Objective: find the biaxial strain in the (001) plane at which the volume per atom of SiGeSnO6 (P1) reaches 14.249 Å³, within 0.050 Å³. Method: PBE calculations in the unnamed plane-wave code. Only the settings -4.5, -3, -1.5 and 0 % can be run.

The first run, at 0 %, gives 15.228 Å³. The current value is too high. Since stretching a crystal usually gives it more volume, the next run uses −1.5 %. It gives 14.889 Å³.

From a straight line through the two latest results, the target falls at roughly −4.3 %. The closest available setting is −4.5 %. It yields 14.222 Å³. The target of 14.249 Å³ is met within tolerance, and the search stops here.